Candidates from a set of 15 crystals that contain antimony are calculated one at a time with PET-OMat-S+D3(BJ) in UPET, until one shows an elastic constant C44 of 133.68 GPa within 2.00 GPa. For each candidate, the volume per atom is known from earlier calculations and appears in the table below.

| candidate | structure | volume per atom (Å³) |
|---|---|---|
| InAlSb2 | P3m1 | 31.99 |
| Al3SbAs2 | P3m1 | 24.81 |
| Sb2Te2S | R3m | 29.01 |
| TaFeSb | half-Heusler | 17.06 |
| BiSbSeS2 | R3m | 25.56 |
| Ga3In2Sb5 | I-4m2 | 31.20 |
| Hf2InPt2Sb | I-42d | 20.98 |
| CsZnSb | P-6m2 | 35.81 |
| Al2GaSbP2 | P3m1 | 22.90 |
| AlIn3Sb3P | R3m | 30.90 |
| ZrTiCo2Sb2 | P-4m2 | 17.36 |
| Al5Sb2P3 | I-4m2 | 23.46 |
| AlGa2In3Sb6 | P3m1 | 31.97 |
| Li2TaSbO6 | R3 | 10.47 |
| Al2GaSbP2 | I-4m2 | 22.93 |

Earlier results for crystals that contain antimony show that those with a larger volume per atom mostly have a lower elastic constant C44, and this trend guides the choice among the candidates.

The first candidate, AlIn3Sb3P, gives 19.43 GPa. Since the result is too low, the next candidate has a smaller volume per atom. For TaFeSb (17.06 Å³), we obtain 72.48 GPa. The value falls short of the target, and we choose Li2TaSbO6, whose volume per atom is smaller at 10.47 Å³. It gives 133.31 GPa. With this result, the search finds the crystal that matches the target of 133.68 GPa.